The runs below search for the share of C replaced by Ge that gives C (diamond) a lattice parameter a of 3.6243 Å, allowing 0.1000 Å either way. They were done with PET-OMat-S in UPET. Calculations exist at 0, 12.5, 50 and 100 %. Settings in between were not run.

The first run, at 50 %, gives 4.6029 Å. Too high so far. A second point is needed to find the direction, and the run at 0 % gives 3.5738 Å. The result is within the tolerance, so the search stops here. For exactly 3.6243 Å, interpolation between the runs gives a setting of about 2.5 %.